**Selecting from crystals that contain niobium by longitudinal speed of sound**

Among 8 crystals that contain niobium, we seek one whose longitudinal speed of sound is 5.30 km/s, to within 0.07 km/s. Runs in UPET with PET-OMat-S give the longitudinal speed of sound candidate by candidate.

Already known for each candidate is the mean atomic mass, listed here:

| candidate | mean atomic mass (u) |
|---|---|
| Ta6NbC7 (Immm) | 90.2 |
| NbMo2 (cubic Laves) | 94.9 |
| Li8NbO6 (R-3) | 16.3 |
| ZrHfNb2N4 (Pmm2) | 63.9 |
| TaNbW2 (F-43m) | 160.4 |
| NbCr2Al2MoC2 (P3m1) | 46.4 |
| Nb3IrSi4 (Pm) | 72.9 |
| Nb3CN (R3m) | 60.9 |

The choice follows a trend seen in earlier results for crystals that contain niobium. Those with a higher mean atomic mass mostly have a lower longitudinal speed of sound.

The first calculation treats Ta6NbC7 and yields 6.42 km/s. The result exceeds the target. We move to a higher mean atomic mass and pick TaNbW2 (160.4 u), which gives 4.55 km/s. Since the value is too low, we choose NbMo2, whose mean atomic mass is lower at 94.9 u. Its result is 5.29 km/s. This is the crystal sought. The search takes three runs in all.